**Finding the share of Pd replaced by Ni that gives Pd2Ge (P-62m) a target lattice parameter c**

We want the lattice parameter c of Pd2Ge (P-62m) to come to 2.802 Å, give or take 0.020 Å, and we look for the share of Pd replaced by Ni that does this. Each run is an SOGGA calculation in VASP 6.6.1. The available settings are 0, 33.3, 50, 83.3 and 100 %, and no others can be used for a run.

At 83.3 %, the starting point, the result is 2.839 Å. Since the result is too high and one run gives no direction, we add a run at 50 %. It gives 2.905 Å.

That step took us the wrong way. At 100 %, on the opposite side, the result is 2.791 Å. This matches the target of 2.802 Å within the tolerance, so the search stops after three runs.

All the runs above appear in the table below, in the order in which they were performed.

```
share replaced (%)  c (Å)
83.3                2.839
50                  2.905
100                 2.791
```